Search for a specified work function among films that contain tin

Among 15 films that contain tin, a crystal with a work function of 4.313 eV within 0.100 eV is sought. The work function is obtained for one candidate after another from PBE calculations in Quantum ESPRESSO. The candidates and their mean nearest-neighbour distance, as obtained in earlier calculations, are listed in the table below.

\begin{tabular}{lrrr}
\hline
candidate & crystal structure & film & mean nearest-neighbour distance (Å) \\
\hline
Ni2CuSn(001) & Cmcm & 6.5 Å & 2.57 \\
Si3Sn3Se2O10(010) & – & 10 Å, Se at the surface & 1.91 \\
Ca2Sn(001) & Pnma & 14.4 Å & 3.21 \\
Sn3N4(0001) & P6\_3/m & 5.2 Å & 2.03 \\
InSn2(001) & P2\_1 & 9.0 Å & 2.97 \\
ScSn2S3(001) & – & 8 Å, Sn at the surface & 2.67 \\
Y2AlGe2Sn(100) & C2/m & 5.2 Å & 2.95 \\
AuPdSn2(11-20) & P-3m1 & 4.2 Å & 2.73 \\
HfSnO4(100) & Cmmm & 3.4 Å & 2.05 \\
PdSn4(001) & Ccce & 9.8 Å & 2.73 \\
YAuSn(10-10) & P6\_3mc & 16.3 Å & 2.88 \\
WSn2(0001) & P6\_222 & 10.0 Å & 2.79 \\
Ti3Sn3S2O10(010) & – & 10 Å, S at the surface & 2.05 \\
Sn2SeO3(010) & – & 12 Å, Se at the surface & 2.13 \\
La2Au2SnAs(11-20) & P-6m2 & 7.0 Å & 2.82 \\
\hline
\end{tabular}

For films that contain tin, earlier results indicate that the work function is mostly smaller where the mean nearest-neighbour distance is larger. This trend is used to select the next candidate.

A first calculation, for InSn2(001), gives 3.858 eV.

To raise the result, the next crystal has a smaller mean nearest-neighbour distance: WSn2(0001), at 2.79 Å. Its calculation gives 4.200 eV.

Since the result falls short of the target, the next candidate should have a smaller mean nearest-neighbour distance. This is AuPdSn2(11-20) (2.73 Å), which gives 4.277 eV.

The crystal sought has thus been found after three runs.